This search looks for the biaxial strain in the (0001) plane that brings the maximum zone-centre phonon frequency without LO shift of WS2 (R3m) to 439 cm⁻¹ (tolerance 1 cm⁻¹). Calculations use PBE+D3(BJ) in VASP. The available settings are limited to -2.25, -1.5, -0.75 and 0 %, and the answer must be sought among these.

First run at 0 %: 431 cm⁻¹.

Since the first run already used an extreme setting and its value was too low, the search can only move one way. -1.5 % is next and gives 438 cm⁻¹. Good enough. At -1.5 % the result is 438 cm⁻¹, so we stop here after two runs.